### A search among crystals of two elements for a chosen mean nearest-neighbour distance

My question here is which of 11 crystals of two elements reaches a mean nearest-neighbour distance of 2.7823 Å, with a tolerance of 0.0400 Å. I answered it by calculating candidates one after another with PBE+D2 in Quantum ESPRESSO. The table below gives the mean atomic mass of every candidate, which was known before the search began.

\begin{tabular}{lrr}
\hline
candidate & structure & mean atomic mass (u) \\
\hline
SiGe & zinc blende & 50.36 \\
NbSe2 & CdI2 type & 83.62 \\
SrH2 & fluorite & 29.88 \\
ZrSi & zinc blende & 59.65 \\
NbMo & Cmmm & 94.43 \\
As2O3 & Fdd2 & 39.57 \\
ZrSi & P6\_3/mmc & 59.65 \\
SrCl2 & fluorite & 52.84 \\
AlNi & CsCl type & 42.84 \\
FeS & NiAs type & 43.95 \\
SiO2 & P3\_221 & 20.03 \\
\hline
\end{tabular}

To choose among the candidates, I rely on a trend seen in earlier results for crystals of two elements: where the mean atomic mass is higher, the mean nearest-neighbour distance is mostly larger as well.

1. I began with NbSe2, for which the mean nearest-neighbour distance comes out as 2.6048 Å.
2. This is too low, so I turned to a crystal with a higher mean atomic mass: NbMo, whose mean atomic mass is 94.43 u. It gives 2.7727 Å.

With this, I have found the crystal sought. The search took two runs.